The task is to find the strain along [001] under uniaxial stress at which the mean nearest-neighbour distance of SrTiO3 (cubic perovskite) reaches 2.130 Å, within 0.001 Å. This is determined by calculations with PET-OMat-S in UPET. Only the settings -1.5, -1, -0.5 and 0 % can be run.

The first run, at −1.5 %, gives 2.123 Å. Given that the present value is too low and that stretching a crystal usually moves its atoms apart, the appropriate next setting is −0.5 %. It gives 2.131 Å. This meets the target of 2.130 Å within the tolerance, and the search stops here. For exactly 2.130 Å, interpolation between the runs gives a setting of about −0.625 %.